# Adjusting the pressure to give NaBr (rock salt) a chosen band gap

The question here is at which pressure the band gap of NaBr (rock salt) reaches 4.528 eV, within 0.050 eV. Calculations with PBEsol in GPAW 26.7.0 answer it. Keep in mind that we can only run the calculations at 0, 1.5, 3 and 6 GPa, so the answer has to be one of those settings.

The first run, at 1.5 GPa, gives 4.256 eV. Too low so far. To see which way the value moves, a second run was made at 3 GPa, with the result 4.414 eV. The value moved toward the target, though not far enough. Going further, to 6 GPa, gives 4.684 eV. Neither 3 GPa nor 6 GPa gives a value within the tolerance, although the target of 4.528 eV lies between their results and they are adjacent settings. The closest is 3 GPa, with 4.414 eV. A linear estimate places the target at about 4.3 GPa.